Which of 14 films with (110) faces has a surface energy of 0.89 J/m², within 0.10 J/m²? To answer this, PBEsol calculations are run in SIESTA on one candidate after another. For each candidate, the mean nearest-neighbour distance is already known from earlier calculations. These values are listed below.

| candidate | crystal structure | film | mean nearest-neighbour distance (Å) |
|---|---|---|---|
| TlBr(110) | rock salt | 13.9 Å | 3.15 |
| Al5CoNi4(110) | P4/mmm | 4.0 Å | 2.47 |
| BaTe(110) | rock salt | 7.4 Å | 3.42 |
| CdPdO2(110) | Pmna | 7.0 Å | 2.02 |
| V(110) | bcc | 8.5 Å | 2.47 |
| RuO2(110) | I4_1/amd | 5.4 Å | 1.88 |
| FeNi2Pt(110) | Pmmm | 6.3 Å | 2.48 |
| LiAg2Sn(110) | Heusler | 4.6 Å | 2.79 |
| CdO(110) | rock salt | 20.3 Å | 2.32 |
| RbBr(110) | rock salt | 4.8 Å | 3.25 |
| AgRu3(110) | P4/mmm | 3.8 Å | 2.56 |
| FeRu2Si(110) | Heusler | 8.3 Å | 2.49 |
| LiIn2Ru(110) | Heusler | 9.1 Å | 2.75 |
| MgPd(110) | CsCl type | 6.8 Å | 2.68 |

Earlier results suggest a useful rule for films with (110) faces: where the mean nearest-neighbour distance is larger, the surface energy is mostly lower. The search followed this rule in choosing candidates. The first calculation is made for MgPd(110) and gives 1.37 J/m². With the result too high, LiAg2Sn(110) is chosen next for its larger mean nearest-neighbour distance of 2.79 Å. It gives 0.85 J/m². This value meets the target within the tolerance, so this crystal is the one being looked for.